# Which of the crystals that contain antimony meets a target maximum zone-centre phonon frequency without LO shift?

From a pool of 13 crystals that contain antimony, one candidate at a time is calculated with vdW-DF-cx in SIESTA, with the goal of finding a maximum zone-centre phonon frequency without LO shift of 252 cm⁻¹ to within 20 cm⁻¹. The table below gives the volume per atom of each candidate, taken from previous calculations.

\begin{tabular}{lr}
\hline
candidate & volume per atom (Å³) \\
\hline
MgCuSb (P6\_3/mmc) & 20.32 \\
TaSbO5 (Pmma) & 14.20 \\
GaSb (zinc blende) & 29.51 \\
InAlSb2 (R3m) & 32.58 \\
BiSbO4 (Cmmm) & 14.94 \\
TiPbSb2 (R3m) & 35.78 \\
Al3SbAs2 (I-4m2) & 25.54 \\
RbCdSb (P4/nmm) & 33.69 \\
InB3Sb4 (P-43m) & 22.30 \\
LiSbTe2 (P-3m1) & 28.14 \\
GaTlSb2 (P-4m2) & 33.61 \\
Sb2Te3 (R-3m) & 32.74 \\
AlInSbAs (Pmm2) & 29.09 \\
\hline
\end{tabular}

Previous results for crystals that contain antimony reveal an inverse correlation: those with a larger volume per atom mostly exhibit a lower maximum zone-centre phonon frequency without LO shift. This informs the order of evaluation.

We begin with TaSbO5, for which the maximum zone-centre phonon frequency without LO shift is 944 cm⁻¹. As this exceeds the target, a crystal with a larger volume per atom is chosen next: TiPbSb2, with 35.78 Å³, which gives 257 cm⁻¹. The target is reproduced within the tolerance, and this crystal is accordingly selected.